My aim was to find the biaxial strain in its plane for which the minimum direct gap of InClO (single layer) comes to 2.737 eV with an accuracy of 0.010 eV. I did this with PBE in FLEUR MaX-R8.1. Runs were possible only at -1.2, 0, +1.2 and +2.4 %, so I had to choose from these values.

The first calculation was at 0 %, and the result was 2.769 eV.
The value was above the target, but with only one run I did not know in which direction to change the setting. I therefore tried +2.4 % next and got 2.638 eV.
The target lay between the results at 0 % and +2.4 %, so I tried +1.2 %, which lies between them. It gave 2.710 eV.
So the search ended here. The settings 0 % and +1.2 % are next to each other, and their results bracket 2.737 eV without either being close enough. I report +1.2 % as the closest, with 2.710 eV. Drawing a straight line between the two results, I estimate that the target would be reached at about +0.7 %.